Which of 11 crystals that contain zinc has a Debye temperature of 252.65 K, within 9.00 K? We calculated the Debye temperature one candidate at a time with PET-OMAD-S in UPET.

The table gives the known mean atomic mass of every candidate.

```
candidate,structure,mean atomic mass (u)
Zn3CdSe4,P-43m,78
LiZnH2,P4/mmm,19
ZnSiAsP,I2_12_12_1,50
ZnWS4,P2/c,63
Zn4Te3O,P-43m,83
MgZnTe2,P3m1,86
Mg3ZnSi4N8,P1,23
Zn6Te5S,P31m,89
ZnCu3S4,P-43m,48
ZnAlGaSe4,I-4,68
Zn5CdTe3Se3,Cm,88
```

The choice is guided by earlier results for crystals that contain zinc, in which a higher mean atomic mass mostly came with a lower Debye temperature.

The search began with Zn5CdTe3Se3, with a result of 226.92 K. As this falls short of the target, we moved to Zn4Te3O, a crystal with a lower mean atomic mass (83 u), which gives 254.74 K. With this the target of 252.65 K is met within the tolerance, and this crystal is the answer.